# Setting the pressure to hit a target lattice parameter b for ReMoN2O2 (Pc)

The question was which pressure brings the lattice parameter b of ReMoN2O2 (Pc) to 4.91 Å, give or take 0.01 Å. I answered it with CHGNet 0.3.0 runs in the chgnet package. The calculations can only be done at 0, 2, 4 and 6 GPa, so those are the values to pick from.

At 0 GPa, the result was 4.95 Å. So far the value is too high. Since pressure usually shortens the lattice parameters, the next setting should be 4 GPa. It gives 4.91 Å. This lies within the tolerance of the target. The search took two runs.